The search asks which of 9 crystals that contain indium has a minimum direct gap of 1.07 eV, within 0.02 eV. The minimum direct gap is calculated with HSE06 in the unnamed plane-wave code, one candidate at a time. The calculations start from crystal structures that had previously been relaxed with PBE+D3(BJ). The following table lists the candidates together with their mean atomic masses, which were available beforehand.

<table>
<tr><th>candidate</th><th>structure</th><th>mean atomic mass (u)</th></tr>
<tr><td>In8Se7S</td><td>Cm</td><td>93.96</td></tr>
<tr><td>InSe</td><td>P6_3/mmc</td><td>96.90</td></tr>
<tr><td>In2TeSe</td><td>R3m</td><td>109.05</td></tr>
<tr><td>Ga3InSe4</td><td>P3m1</td><td>79.98</td></tr>
<tr><td>InSe</td><td>R3m</td><td>96.90</td></tr>
<tr><td>GaInSe2</td><td>P-6m2</td><td>85.62</td></tr>
<tr><td>GaInSeS</td><td>P-6m2</td><td>73.89</td></tr>
<tr><td>Ga3InS4</td><td>P3m1</td><td>56.53</td></tr>
<tr><td>GaInTe2</td><td>P-6m2</td><td>109.94</td></tr>
</table>

The choice of candidates followed a trend seen in earlier results for crystals that contain indium, where a higher mean atomic mass mostly comes with a smaller minimum direct gap.

For Ga3InSe4, the first crystal tried, the result is 1.44 eV. To bring the value down, the search turns to In8Se7S, which has a higher mean atomic mass of 93.96 u. Its result is 1.06 eV. That result matches the target of 1.07 eV, so this crystal is the one that was sought.